Among 10 crystals of space group Cc that contain tellurium, which one has a lattice parameter c equal to 7.676 Å, to within 0.070 Å? We answer this by calculating the lattice parameter c of candidates in turn, using PET-OMAD-S in UPET.

The mean atomic mass of each candidate is already known and is given in the table below.

| candidate | mean atomic mass (u) |
|---|---|
| AlGaTeS2 | 58 |
| Zn4Te3S | 85 |
| MgAg2SnTe3S | 97 |
| GaCuTeSe | 85 |
| Ag2HgSnTe3S | 119 |
| Ga2Te3 | 104 |
| AlAgTeSe | 85 |
| ZnBeCdTe3 | 95 |
| Zn3CdHgTe5 | 115 |
| GaAgTeSe | 96 |

We are guided by earlier results for crystals of space group Cc that contain tellurium: within this group, a higher mean atomic mass mostly goes with a larger lattice parameter c.

The search opens with GaAgTeSe, which gives 7.134 Å. Too low, so a higher mean atomic mass is wanted. We take Zn3CdHgTe5 (115 u), which yields 7.661 Å. This is the crystal that meets the target of 7.676 Å, and we stop after two runs.